The aim is to find the pressure at which NiCuRu (Imm2) has a lattice parameter b of 3.5784 Å, to within 0.0030 Å. Runs are made with r2SCAN in VASP 6.6.1. Possible runs are restricted to the settings 0, 2.5, 5, 7.5 and 10 GPa.

We start at 0 GPa and obtain 3.6373 Å. So far the result is too high. From physics we know that pressure usually shortens the lattice parameters. Following that, the next run is at 5 GPa, which gives 3.6069 Å. From the last two results, a straight line meets the target at roughly 9.7 GPa. The run at 10 GPa, the closest available, gives 3.5790 Å. With this, the target 3.5784 Å is met within the tolerance. The search is complete.

The following table sets out each of these runs in the order in which it was made.

```
pressure (GPa),b (Å)
0,3.6373
5,3.6069
10,3.5790
```